In this exercise we look for the biaxial strain in the (11-20) plane at which NaAg2IBr2 (P3m1) has a mean nearest-neighbour distance of 2.888 Å, within 0.001 Å. The calculations are done with PBEsol in VASP. In this exercise the calculations can be carried out only at the settings 0, +1, +2 and +3 %, so the answer must be chosen from among these values.

Our first run is made at +2 %, and it gives 2.880 Å.

Because the value is too low and one point fixes no direction, we take a second point at +3 %, where we find 2.877 Å.

Drawing a straight line through the last two results, we expect the target near -0.7 %. We therefore run at 0 %, the closest setting available, and obtain 2.888 Å.

The result lies within the tolerance, and the search for 2.888 Å is complete after three runs.